# Finding the biaxial strain in the (001) plane at which LaTaPb2O6 (C2/m) has a desired strain normal to the plane

Using VASP 6.6.1 with PBEsol, we searched for the biaxial strain in the (001) plane that brought the strain normal to the plane of LaTaPb2O6 (C2/m) to -2.37 %, within a tolerance of 0.40 %. Only the settings -3, -1.5, +1.5 and +3 % were available for the calculations.

The search began at -1.5 %, which gave 2.17 %. The result was too high, so the next setting was taken on the side indicated by the relation that a crystal that is stretched in a plane usually gets thinner across it. +1.5 % was then calculated, giving -2.29 %. This value fell within the tolerance, so the search was concluded after two runs.